For ZnS (zinc blende), the aim is a minimum direct gap of 4.097 eV, within 0.030 eV, and the pressure needed for it is sought through calculations with B3LYP in PySCF. The structures used here had been relaxed beforehand with PBEsol. Runs could be performed at 0, 3, 6, 9 and 12 GPa and at no other settings.

Starting at 0 GPa, the value obtained is 3.613 eV. With the first run placed at the extreme end of the range and its result too low, the search could only move in one direction. 6 GPa was therefore tried next, giving 3.953 eV.

The last two runs, joined by a straight line, point to about 8.5 GPa. The closest available setting, 9 GPa, gives 4.090 eV. The result falls within the tolerance, which concluded the search.